Matching a wanted density with one of the crystals that contain tin

Here the search runs over crystals, not settings: 11 crystals that contain tin, each calculated in turn with rVV10 in VASP, until one has a density of 4.602 g/cm³ within 0.090 g/cm³.

We already have the mean atomic mass for all of them, as listed below.

```
candidate  structure  mean atomic mass (u)
GeSnO2        Cmc2_1                 55.83
TaSnSe2S2      P-3m1                 86.95
VSnAs2Cl2       P2/m                 65.07
Nb3SnS8        P-3m1                 54.49
TiSnTe4         P3m1                112.83
Cu2AuSn        F-43m                110.69
GeSnSe2       Pmc2_1                 87.32
TiSnSe4         P2/m                 80.41
ZnSnS2            Pm                 62.05
SnTe            Pnma                123.16
NbSnTe4         P3m1                120.34
```

Earlier results for crystals that contain tin show that those with a higher mean atomic mass mostly have a higher density. We use this to guide the choice.

Starting with TaSnSe2S2, we get a density of 6.210 g/cm³. The result is above the target, so we move to a lower mean atomic mass. The crystal VSnAs2Cl2, at 65.07 u, gives 4.727 g/cm³. A straight line through the last two results puts the target at a mean atomic mass of about 63.23 u. Of the crystals left, ZnSnS2 (62.05 u) comes nearest, and it gives 3.973 g/cm³. Here the search finds nothing. Going by the results and by the rule that guided the search, the mean atomic mass of the wanted crystal should lie between 62.05 u and 65.07 u. No untried candidate has a mean atomic mass in that range. Of all results, the one for VSnAs2Cl2 came closest, at 4.727 g/cm³.